Among 12 films with (110) faces, one is sought whose electron affinity lies within 0.1 eV of 4.2 eV. Candidates are calculated one after the other, using HSE06+D3(BJ) in VASP 6.6.1. The crystal structures had been relaxed with PBEsol before these calculations. The table lists the band gap of each candidate, taken from earlier calculations.

| candidate | crystal structure | film | band gap (eV) |
|---|---|---|---|
| AlSb(110) | zinc blende | 6.5 Å | 0.29 |
| LiCl(110) | rock salt | 10.7 Å | 6.39 |
| SrTe(110) | rock salt | 4.7 Å | 2.98 |
| InAs(110) | zinc blende | 12.9 Å | 1.24 |
| GaCuSe2(110) | I-42d | 3.9 Å | 2.90 |
| LiAsSe2(110) | C2/m | 16.3 Å | 0.47 |
| SiC(110) | zinc blende | 15.4 Å, H-capped | 2.60 |
| SnC(110) | zinc blende | 7.1 Å, H-capped | 2.96 |
| InSb(110) | zinc blende | 11.5 Å | 1.18 |
| ZnS(110) | zinc blende | 3.8 Å | 3.99 |
| CuI(110) | zinc blende | 6.3 Å | 2.02 |
| Zn5S3O2(110) | – | 10 Å, O at the surface | 2.50 |

Earlier data on films with (110) faces link the band gap to the electron affinity. A larger band gap there mostly means a smaller electron affinity. This directs the search. The search starts with SrTe(110). The result is 2.1 eV. The result is below the target. The next candidate should have a smaller band gap. AlSb(110), at 0.29 eV, gives 5.0 eV. The last two points, joined by a straight line, reach the target near a band gap of 1.03 eV. InSb(110) is the nearest candidate left (1.18 eV). It gives 3.7 eV. A straight line through the last two results puts the target at a band gap of about 0.84 eV. Of the candidates left, LiAsSe2(110) comes nearest, with 0.47 eV. It gives 4.8 eV. This search ends with no crystal found. It used four runs. The wanted band gap is expected between 0.47 eV and 1.18 eV, based on the results and the search rule. The candidates not yet computed all fall outside that range. The best result is 3.7 eV, obtained for InSb(110).